In this search, the setting that changes is the biaxial strain in the (010) plane, and the goal is a density of 7.983 g/cm³ for Ni4SiGe3 (Pm), within 0.010 g/cm³. All runs use LDA in CP2K. The calculations can only be carried out at a fixed set of settings, namely -1.5, 0, +1.5 and +3 %.

We begin at 0 %, which gives 8.069 g/cm³.

With the current result too high, physics offers a clear hint: stretching a crystal usually lowers its density. Following that hint, the search moves to +1.5 %, which gives 7.985 g/cm³. This result is within the tolerance, which brings the search to an end.